Finding the pressure that gives RuSe2 (Pa-3) the wanted Young's modulus

The aim here is to find the pressure at which RuSe2 (Pa-3) has a Young's modulus of 267.3 GPa, within 1.0 GPa. The calculations use PET-OMAD-S in UPET 0.3.1. The available runs cover 0, 1.5, 3, 4.5 and 6 GPa, and nothing in between or beyond.

At 0 GPa, the first result is 245.4 GPa. At the end of the range, the first run gave a value that is too low. That leaves settings on one side only. Next is 3 GPa, which gives 260.5 GPa. A linear estimate from the last two runs points to about 4.4 GPa. We use 4.5 GPa, the closest setting available, and get 266.8 GPa. That result is within the tolerance, which ends the search.